For Ni (hcp), we want the thickness of a film with (10-11) faces that gives a surface energy of 1.999 J/m² within 0.007 J/m². Calculations with CHGNet 0.3.0 in the chgnet package settle this. We can run the calculations at 3.7, 5.6, 7.5 and 9.4 Å, and at no other settings.

We start at 5.6 Å and obtain 1.925 J/m². This is too low, and one run does not tell us which way to go. A second run at 9.4 Å gives 1.866 J/m².

That moved away from the target. We go to the other side instead, to 3.7 Å, and get 2.003 J/m². That is within the tolerance, which ends the search after three runs.